The aim is to identify which of 10 crystals that contain bromine has a minimum direct gap of 4.32 eV, within 0.10 eV. The minimum direct gap is calculated for one candidate at a time, using PBE+D4 in VASP.

The table below lists the previously calculated mean nearest-neighbour distance for each of the candidates.

```
candidate	mean nearest-neighbour distance (Å)
CaCdBr4 (P2/m)	2.827
AuBr (P4_2/ncm)	2.487
Li6Br3N (Fm-3m)	2.210
CsBr (rock salt)	3.650
NaBr (rock salt)	2.971
LiAgBrCl (P3m1)	2.526
Cd2BrCl3 (P3m1)	2.684
Zn2BrCl3 (P3m1)	2.503
Cu6Br3N (Fm-3m)	2.214
Ag3Br2Cl (P-3m1)	2.817
```

For crystals that contain bromine, previous results indicate that the minimum direct gap is mostly larger where the mean nearest-neighbour distance is larger. The next candidate is chosen on this basis.

For AuBr, the first crystal considered, the calculation gives 1.51 eV.

Since the result falls short of the target, the next candidate should have a larger mean nearest-neighbour distance. NaBr, at 2.971 Å, is selected and yields 4.20 eV.

This is too low, so a crystal with a larger mean nearest-neighbour distance is chosen next: CsBr, with a mean nearest-neighbour distance of 3.650 Å. It gives 4.35 eV.

With this result the search is complete after three runs. The crystal matches 4.32 eV within the tolerance.